We want to find the strain along [1-100] under uniaxial stress that brings the transverse strain of As (R-3m) to 0.8 %, with a tolerance of 0.1 %, using LDA calculations in VASP 6.6.1. Only the settings -2.4, -1.2, +1.2 and +2.4 % are open to calculation, so the search proceeds over this list alone.

We begin at -1.2 % and obtain 0.4 %.

At this stage the value is too low. It is known that a crystal that is stretched in one direction usually shrinks across it, and so the setting -2.4 % should bring the value closer to the target. The run gives 0.8 %.

The result lies within the tolerance, and the search for 0.8 % is complete after two runs.